Which of 9 point defects in crystals that contain silicon has a substitution energy of 1.211 eV, within 0.070 eV? The substitution energy is calculated one candidate at a time with PET-MAD-S 1.6+D3(BJ) in UPET.

Earlier calculations give the change in volume per atom for each candidate. These values are listed below.

```
candidate	crystal structure	defect	change in volume (%)
Si4SnC5	P3m1	B-doped, cell of 40 atoms	1.15
SiC	P6_3mc	B-doped, cell of 32 atoms	1.40
Si3SnC4	P3m1	Ge-doped, cell of 32 atoms	0.85
InSiTe3	P-31m	Sn-doped, cell of 30 atoms	0.13
SiS2	CdI2 type	Br-doped, cell of 54 atoms	1.13
Si5Ge2SnC4	R3	Sb-doped, cell of 24 atoms	2.58
HfTiSi2C4	P3m1	Ga-doped, cell of 32 atoms	0.99
Si5GeN8	I-4	Al-doped, cell of 28 atoms	1.36
Si5Ge3C2	C2	P-doped, cell of 30 atoms	-1.47
```

For point defects in crystals that contain silicon, a larger change in volume per atom mostly goes with a higher substitution energy. The choice of candidate follows this.

The first candidate is Ga-doped HfTiSi2C4. Its substitution energy comes out at 1.555 eV.

Too high. Next is Ge-doped Si3SnC4, whose change in volume per atom is smaller at 0.85 %. The result is 1.234 eV.

That is within the tolerance, so this crystal is the one sought. The search took two runs.